Calculations with PET-MAD-S 1.6+D3(BJ), done in UPET 0.3.1, are used to find the biaxial strain in the (100) plane at which the density of Sr2TiO4 (I4/mmm) comes to 5.16 g/cm³, within a tolerance of 0.01 g/cm³. For reference, the available settings are -1.5, -0.75, 0, +0.75 and +1.5 %, and no others.

At 0 %, the first calculation yields 5.05 g/cm³.

It is known that stretching a crystal usually lowers its density. With the current value too low, the next setting to try is -1.5 %, which yields 5.16 g/cm³. This lies within the tolerance, so the search ends after two runs.